Candidates for a given effective electron mass among crystals that contain tellurium

It is to be found which of 10 crystals that contain tellurium reaches an effective electron mass of 0.288 mₑ to within 0.010 mₑ. For this, PBEsol calculations in Quantum ESPRESSO 7.5 are run on one candidate at a time.

Earlier calculations provide the band gap of every candidate, as shown below.

| candidate | structure | band gap (eV) |
|---|---|---|
| Zn2Cd3Te5 | R3m | 0.678 |
| K3NaTeSO8 | P3m1 | 2.597 |
| Rb2Te | antifluorite | 1.899 |
| MgCd3Te2Se2 | Pm | 0.415 |
| Zn2Cd2TeSe3 | P3m1 | 0.430 |
| Mg3Zn2CdTe6 | P3m1 | 1.090 |
| ZnPbTeS | R3m | 0.481 |
| ZnCd3Te2Se2 | Pm | 0.322 |
| MoTeO6 | I4/m | 0.729 |
| ZnTe | P6_422 | 0.471 |

In choosing candidates, use is made of earlier results for crystals that contain tellurium, in which a larger effective electron mass was mostly found where the band gap was larger.

1. A first calculation was made for Mg3Zn2CdTe6, giving 0.111 mₑ.
2. To bring the result up, a candidate with a larger band gap is needed. The next calculation is for Rb2Te, with a band gap of 1.899 eV, and gives 0.294 mₑ.

For Rb2Te, a value of 0.294 mₑ was found, which meets the target of 0.288 mₑ. The search took two runs.